# Searching crystals of space group I4/mmm for a wanted density

I am looking for a crystal among 15 crystals of space group I4/mmm whose density is 14.3 g/cm³, within 0.5 g/cm³. Each candidate is calculated in turn with PBE in SIESTA.

The following table gives the known mean atomic mass for every candidate.

| candidate | mean atomic mass (u) |
|---|---|
| Au | 197 |
| Sr2ZnN2 | 54 |
| Ti2Nb3N5 | 44 |
| Sr2HfO4 | 60 |
| Na3ScBr4F2 | 47 |
| CaC2 | 21 |
| NbRu2 | 98 |
| Sr2TiO4 | 41 |
| NbAl3 | 43 |
| V4Zn5 | 59 |
| TaAl2Ni | 73 |
| SrP2 | 50 |
| Sr2ZrO4 | 47 |
| Ta2CuRu | 132 |
| Pt2Si | 139 |

Among crystals of space group I4/mmm, the mean atomic mass and the density have mostly risen together in earlier results: where the mean atomic mass is higher, the density is usually higher. The search uses this as a guide.

1. Starting with Sr2HfO4, the density is 6.4 g/cm³.
2. That is too low, so the next candidate should have a higher mean atomic mass: Pt2Si, with 139 u. It gives 14.5 g/cm³.

The search is complete after two runs, since this crystal is the one that was looked for.